Screening sheets that contain tungsten by energy above the bulk

One at a time, 13 sheets that contain tungsten are calculated with PBE+D3(BJ) in the unnamed plane-wave code until one has an energy above the bulk of 0.41 J/m², within 0.01 J/m². The table lists the layer spacing for each candidate, taken from earlier calculations.

```
candidate       form  layer spacing (Å)
ReW2MoS8    2 layers               6.04
NbWMo2S8    2 layers               5.91
WMo2S6      3 layers               6.02
W2MoS6      3 layers               6.04
Cu2WS4      4 layers               5.08
Re2WMo2S10  2 layers               6.02
NaTiWO4     2 layers              10.52
VWS4        2 layers               5.91
WTe2        2 layers               6.87
W4S3O5      2 layers               5.86
NbWSeS3     2 layers               6.00
W2SeS3      5 layers               6.17
W2MoSeS5    2 layers               6.12
```

Earlier results for sheets that contain tungsten show that those with a larger layer spacing mostly have a higher energy above the bulk. This guides the choice here, though the rule is drawn from sheets that contain tungsten only. WTe2 is calculated first and gives 0.58 J/m². Above the target, so the search moves to a smaller layer spacing. Cu2WS4, with 5.08 Å, gives 0.40 J/m². The crystal matches the target of 0.41 J/m², so no further crystals need checking.